Using rev-vdW-DF2 in VASP 6.6.1, we search for the number of layers at which the mean nearest-neighbour distance of PtTeSe (P3m1) equals 2.612 Å, give or take 0.001 Å. Calculations are available only at 1, 2, 3 and 4 layers, so the answer has to be one of these settings.

Starting at 4 layers, we find 2.618 Å. Too high at the outermost setting: the remaining candidates all lie on one side. Moving to 3 layers, we obtain 2.616 Å. We are closer but not there yet. Going further, to 2 layers, yields 2.612 Å. That is close enough to 2.612 Å, and the search stops after three runs.